**Finding a crystal with a chosen band gap among crystals that contain gallium**

Among 9 crystals that contain gallium, one with a band gap of 3.842 eV, within 0.090 eV, is to be found. Candidates are calculated one by one with r2SCAN+D3(BJ) in the unnamed plane-wave code.

We start from known values. The formation energy of each candidate has been calculated before, and the table shows the results.

```
candidate   structure  formation energy (eV/atom)
Al3Ga2As5         R3m                     -0.5387
Ga2CdAs2         Cmmm                      0.1293
Zr3TiAl3Ga         Pm                     -0.4923
Ga7As6P            R3                     -0.4558
Al2Ga2SnO8       C2/m                     -2.5112
GaAg2BS4          I-4                     -0.5437
Ga2Se5           C2/m                     -0.4645
Ga4GeSb2Te      I-42m                     -0.2152
Sc3GaIn2N6         R3                     -1.1205
```

We can be guided by a trend seen before in crystals that contain gallium: those with a higher formation energy mostly have a smaller band gap.

We start with Al3Ga2As5. The calculation gives 1.565 eV. This is too low, so we turn to a crystal with a lower formation energy: Al2Ga2SnO8, with -2.5112 eV/atom. It gives 3.792 eV. This crystal meets the requirement, and we stop here after two runs.